For HfPtSe4 (P2/m), the biaxial strain in the (100) plane is varied until the volume per atom comes to 22.61 Å³ within 0.03 Å³. Runs use MACE with MACE-MPA-0+D3(BJ). Runs are possible only at -1.6, -0.8, 0, +0.8 and +1.6 %.

At 0 %, the first calculation gives 22.72 Å³. It is known that stretching a crystal usually gives it more volume. As the value so far is too high, -0.8 % is chosen next and yields 22.61 Å³. This is within the tolerance, so the search ends.